**Finding a prescribed elastic constant C33 within crystals that contain beryllium**

Among 11 crystals that contain beryllium, we seek one with an elastic constant C33 of 165.08 GPa (within 4.00 GPa). Candidates are calculated singly, with PET-MAD-S 1.6 in UPET 0.3.1, until one meets this.

The following table shows the mean nearest-neighbour distance of the candidates, as found in earlier calculations.

```
candidate,structure,mean nearest-neighbour distance (Å)
BeSnP2,I-42d,2.280
BeCuSn2As4,I-4,2.374
Zn2BeS3,P3m1,2.214
Mg3Be2Se4S,I-4m2,2.390
BeHgSn2As4,I-4,2.420
K4BeAsP,R3m,2.764
BeCd4Te5,R3m,2.715
LiBe2GePb,P4/nmm,2.545
BeAgSb,P6_3mc,2.475
BeS,wurtzite,2.108
Be4CdSe2S3,R3m,2.164
```

Since earlier results for crystals that contain beryllium show the elastic constant C33 mostly to be lower when the mean nearest-neighbour distance is larger, the candidates are chosen with this in mind.

For the first candidate, BeCd4Te5, the elastic constant C33 comes out at 76.78 GPa.

As the result lies below the target, the next choice is BeCuSn2As4, with a smaller mean nearest-neighbour distance of 2.374 Å. It gives 94.56 GPa.

That is too low, so the next candidate is a crystal with a smaller mean nearest-neighbour distance: BeS, whose mean nearest-neighbour distance is 2.108 Å. It gives 217.51 GPa.

Assuming a straight line through the last two results gives an estimated mean nearest-neighbour distance of 2.221 Å. Of the candidates still open, Zn2BeS3, with 2.214 Å, is closest. It gives 166.96 GPa.

That matches the target, 165.08 GPa, and the search ends here.